**Choice of strain along [11-20] under uniaxial stress for a target volume per atom of SiSn (P-3m1)**

We search for the strain along [11-20] under uniaxial stress that brings the volume per atom of SiSn (P-3m1) to 26.83 Å³, within 0.03 Å³, using SG4 calculations in VASP. Runs can be made at -2, -1, 0, +1 and +2 % and at no other settings.

We start at -1 % and obtain 26.53 Å³. As the value is too low and stretching a crystal usually gives it more volume, the next run uses 0 %. The result is 26.67 Å³. A straight line through the last two runs reaches the target at about +1.1 %. The nearest available setting, +1 %, gives 26.81 Å³. This satisfies the target within tolerance, and the search ends.